# Crystals of space group R-3m that contain platinum screened for a given longitudinal speed of sound

The question was which of 9 crystals of space group R-3m that contain platinum would give a longitudinal speed of sound of 4.31 km/s, with a tolerance of 0.03 km/s. Candidates were calculated one after the other with EAM in LAMMPS.

Earlier calculations had given the mean nearest-neighbour distance for every candidate. The values were as follows.

| candidate | mean nearest-neighbour distance (Å) |
|---|---|
| PdPt3 | 2.755 |
| AgPt | 2.745 |
| Al2Co5Pt | 2.484 |
| Ni4Pt | 2.490 |
| Al2Ni5Pt | 2.493 |
| Ni2PdPt | 2.601 |
| Al2Cu5Pt | 2.547 |
| FeCoPt2 | 2.612 |
| FeNi2Pt2 | 2.542 |

Earlier results for crystals of space group R-3m that contain platinum showed that those with a larger mean nearest-neighbour distance mostly had a lower longitudinal speed of sound, and this guided the choice of candidates.

Ni4Pt was taken first, and its longitudinal speed of sound came out at 4.68 km/s. With the result too high, we chose Ni2PdPt, whose mean nearest-neighbour distance of 2.601 Å was larger. Its calculation gave 4.32 km/s. This crystal met the requirement, and no further candidates were checked.